For GaGe2BiS5 (P3m1), the question is at which pressure the lattice parameter a reaches 3.773 Å, within 0.004 Å. Calculations with rev-vdW-DF2 in VASP answer it one run at a time. The calculations can only be carried out at a fixed set of settings, namely 0, 1.5, 3 and 6 GPa.

Starting at 0 GPa, the calculation returns 3.800 Å.

It is known that pressure usually shortens the lattice parameters. Because the result obtained so far is too high, the next run uses 1.5 GPa, and it yields 3.775 Å.

That result lies within the tolerance, and the search ends here, after two runs.